We searched 11 crystals of space group P2_13 for one with a mean nearest-neighbour distance of 2.31 Å, within 0.02 Å. Each candidate was calculated in turn with PET-OMat-S in UPET. The table lists the mean atomic mass of each candidate, which was already known.

```
candidate,mean atomic mass (u)
NiSi,43.4
WGe,128.2
BaPtGe,135.0
RuTeSe,102.5
MgPt,109.7
FeGe,64.2
CrSi,40.0
FeSi,42.0
MoSi,62.0
FePb,131.5
FeSn,87.3
```

We guided the choice by a trend seen in earlier results for crystals of space group P2_13. Those with a higher mean atomic mass mostly show a larger mean nearest-neighbour distance.

For FeSn, the first candidate, the mean nearest-neighbour distance is 2.61 Å. The result exceeds the target. CrSi, with its lower mean atomic mass of 40.0 u, gives 2.32 Å. The result lies within the tolerance. This crystal is the one sought for a target of 2.31 Å, found after two runs.